Selecting crystals that contain sulfur by their minimum direct gap

Among 14 crystals that contain sulfur, we searched for one with a minimum direct gap of 3.6 eV to within 0.1 eV. Each candidate was calculated in turn with HSE06 as implemented in VASP. The calculations used structures that had previously been relaxed with r2SCAN. The mean atomic mass of each candidate is already known and is listed below.

```
candidate            mean atomic mass (u)
Pb4TeSe2S (P4/mmm)                    143
TiZnCuAgS4 (I-4)                       52
TiP2S6 (Fdd2)                          34
GaInAg2S4 (I-42m)                      66
Li2ScBiS4 (C2/m)                       50
ScAl2GaS6 (R3)                         36
LiInS2 (I-42d)                         46
GaTlCu2S4 (I-42m)                      66
ScTlS2 (P6_3/mmc)                      78
TiS2 (Pca2_1)                          37
Ag3AsS4 (I-42m)                        66
Au2HgSnTe2S2 (Fmm2)                   129
CuCSN (P6_3mc)                         30
MgSnS3 (Cm)                            48
```

Earlier results for crystals that contain sulfur show that those with a higher mean atomic mass mostly have a smaller minimum direct gap. This trend guides the choice of candidates. The first calculation, for LiInS2, gave 3.3 eV. The last result fell short of the target. We therefore moved to a lower mean atomic mass and calculated ScAl2GaS6 (36 u), obtaining 2.7 eV. Contrary to the rule of thumb, ScAl2GaS6 moved the result away from the target. Factors other than the mean atomic mass must also play a part. Since the value was below the target, we chose a crystal with a lower mean atomic mass. The choice was CuCSN, at 30 u, which gave 3.7 eV. It is therefore the crystal that was looked for. The search required three runs.